**Setting the isotopically pure lattice thermal conductivity at 300 K of InGaZnO4 (R3m) through the pressure**

The pressure is sought at which the isotopically pure lattice thermal conductivity at 300 K of InGaZnO4 (R3m) reaches 20.10 W/(m K), within 0.20 W/(m K). This is answered by calculations with PET-OMAD-S in UPET 0.3.1. Available settings: 0, 2.5, 5 and 10 GPa. No other settings can be run.

First, 0 GPa is tried. It gives 17.76 W/(m K).

Too low a value was returned by the first run. That run had been made at an extreme setting. For this reason the remaining candidates all lie on one side, and 5 GPa is taken next. The result is 20.16 W/(m K). The result is close enough to 20.10 W/(m K), and the search is complete.